The question is which of 12 films with (001) faces has an ionisation energy equal to 6.949 eV to within 0.100 eV. Candidates are calculated one after another with r2SCAN, using VASP. The mean nearest-neighbour distance of each candidate, known from earlier calculations, is listed below.

| candidate | crystal structure | film | mean nearest-neighbour distance (Å) |
|---|---|---|---|
| SiO2(001) | rutile | 9.4 Å | 1.713 |
| MgO(001) | rock salt | 10.4 Å | 2.091 |
| ZnS(001) | P4_2/mnm | 3.8 Å | 2.197 |
| ZrTiO4(001) | P2_1 | 15.4 Å | 1.977 |
| BaO2(001) | I4/mmm | 16.9 Å | 1.887 |
| RhSbS(001) | P2_13 | 12.0 Å | 2.422 |
| KNaTe(001) | Pnma | 9.2 Å | 3.157 |
| MgZnO2(001) | I4_1/amd | 4.3 Å | 2.102 |
| InN(001) | rock salt | 18.6 Å | 2.323 |
| CsClO4(001) | F-43m | 4.0 Å | 1.759 |
| Cs2Se(001) | Pnma | 10.7 Å | 3.508 |
| TaInO4(001) | P2/c | 5.2 Å | 1.910 |

For films with (001) faces, earlier results indicate that mean nearest-neighbour distance and ionisation energy mostly move in opposite directions: a larger mean nearest-neighbour distance goes with a lower ionisation energy. This relation is used to select candidates. The first candidate is MgZnO2(001). Its ionisation energy is 4.657 eV. To raise the result, SiO2(001) is chosen, whose mean nearest-neighbour distance is smaller (1.713 Å). Its value is 7.018 eV. The search is complete: the crystal sought has been identified after two runs.